To find the biaxial strain in the (0001) plane that brings the band gap of WS2 (R3m) to 0.93 eV (within 0.01 eV), I ran a series of PBE+D3(BJ) calculations in GPAW 26.7.0. I can only run the calculations at -4.5, -3, -1.5 and 0 %, so the answer has to come from one of those settings.

First I tried 0 %. That gives 0.89 eV.
A run at one limit of the range gave a value that is too low. The search can only move inward from there. Next comes -1.5 %, with a result of 0.92 eV.
That meets the target within the tolerance, after two runs.